The question here is which of 13 point defects in crystals that contain arsenic has a change in volume per atom of -1.781 %, within 0.400 %. The change in volume per atom is calculated one candidate at a time with PBE in Quantum ESPRESSO. The following table shows the distance to the site's neighbours of the candidates, which is known from earlier calculations.

```json
[
  {"candidate": "GaIn2As2P", "crystal structure": "P3m1", "defect": "Hg-doped, cell of 24 atoms", "mean distance to neighbours (Å)": 2.65},
  {"candidate": "In2SbAs", "crystal structure": "R3m", "defect": "12.5% Se", "mean distance to neighbours (Å)": 2.84},
  {"candidate": "Al2SbAs", "crystal structure": "R3m", "defect": "Te-doped, cell of 28 atoms", "mean distance to neighbours (Å)": 2.74},
  {"candidate": "Al4As3P", "crystal structure": "P-43m", "defect": "Zn-doped, cell of 32 atoms", "mean distance to neighbours (Å)": 2.45},
  {"candidate": "Ga2In2As3P", "crystal structure": "R3m", "defect": "Sn-doped, cell of 32 atoms", "mean distance to neighbours (Å)": 2.71},
  {"candidate": "Ga4SbAs3", "crystal structure": "R3m", "defect": "25% Sn", "mean distance to neighbours (Å)": 2.84},
  {"candidate": "GaAs", "crystal structure": "wurtzite", "defect": "25% Fe", "mean distance to neighbours (Å)": 2.43},
  {"candidate": "B2SbAs", "crystal structure": "P-4m2", "defect": "10% Ge", "mean distance to neighbours (Å)": 2.14},
  {"candidate": "Ga5Sb2As2P", "crystal structure": "Imm2", "defect": "20% Pb", "mean distance to neighbours (Å)": 2.93},
  {"candidate": "LiAsF6", "crystal structure": "R-3", "defect": "P-doped, cell of 32 atoms", "mean distance to neighbours (Å)": 1.63},
  {"candidate": "MoAs", "crystal structure": "I4_1md", "defect": "25% P, +0.5% biaxial strain in the (001) plane", "mean distance to neighbours (Å)": 2.51},
  {"candidate": "InAs", "crystal structure": "I-4m2", "defect": "25% Cd, −3% biaxial strain in the (001) plane", "mean distance to neighbours (Å)": 2.65},
  {"candidate": "Al5SbAs4", "crystal structure": "R3m", "defect": "P-doped, cell of 30 atoms", "mean distance to neighbours (Å)": 2.43}
]
```

For point defects in crystals that contain arsenic, previous calculations suggest that a larger distance to the site's neighbours usually goes together with a larger change in volume per atom. The search made use of this trend.

Sn-doped Ga2In2As3P is calculated first, with a result of 1.388 %.

Since the result is above the target, a crystal with a smaller distance to the site's neighbours is chosen next. This is GaAs with 25% Fe, whose distance to the site's neighbours is 2.43 Å, and it gives -2.733 %.

The last two results give a straight line. The target lies at a distance to the site's neighbours of about 2.49 Å. Of the candidates left, MoAs with 25% P is closest (2.51 Å). It gives -2.052 %.

This matches the target of -1.781 % within the tolerance, so the search among the crystals ends here.